## Searching crystals of space group C2/m for a given Debye temperature

Problem: which of the 9 crystals of space group C2/m has a Debye temperature of 484 K, to within 20 K? The Debye temperature is calculated with PET-MAD-S 1.6 in UPET, one candidate at a time. For reference, earlier calculations provide the volume per atom of every candidate:

| candidate | volume per atom (Å³) |
|---|---|
| BaW2S6 | 25.40 |
| Mg5Al2 | 21.10 |
| AgSbS3 | 25.71 |
| SnPb3Te4 | 34.49 |
| Al6CuRu2 | 13.78 |
| Na2AlCoO4 | 9.30 |
| YSc4N5 | 11.97 |
| Pb4Te2SeS | 31.55 |
| Cs2PdPt2S4 | 27.41 |

Among crystals of space group C2/m, a larger volume per atom has mostly gone with a lower Debye temperature in earlier results, and we use this to choose.

Starting with Mg5Al2, the calculated Debye temperature is 425 K. The result is too low, so a crystal with a smaller volume per atom comes next: Al6CuRu2, with a volume per atom of 13.78 Å³. It gives 490 K. The target of 484 K is met by Al6CuRu2 (490 K), after two runs.